The aim is to find the biaxial strain in the (010) plane that brings the strain normal to the plane of BaSrHN (Cm) to 0.53 % within 0.10 %. We calculate this with PET-MAD-S 1.6+D3(BJ) in UPET. We compute this quantity only at -2, -1, +1 and +2 %.

At -2 %, the calculation yields 1.21 %.

So far the value is too high. The known trend that a crystal that is stretched in a plane usually gets thinner across it points toward -1 %, and the run there produces 0.58 %.

This run satisfies the tolerance and completes the search.